# How the strain along [110] under uniaxial stress changes the volume per atom of Si (diamond)

We want the volume per atom of Si (diamond) to equal 20.13 Å³, within 0.02 Å³. The setting we vary is the strain along [110] under uniaxial stress. Each run is a modified Tersoff calculation in LAMMPS. Only the following settings can be chosen for a run: -1.5, -0.75, 0, +0.75 and +1.5 %.

The first run is at 0 %. It gives 20.05 Å³. The current value is too low. Here the physics helps, since stretching a crystal usually gives it more volume. The next setting is therefore +1.5 %. It gives 20.24 Å³. A straight line through the two latest points crosses the target at roughly +0.63 %. So we go to +0.75 %, the nearest setting. This gives 20.14 Å³. This is within the tolerance. So the search stops here.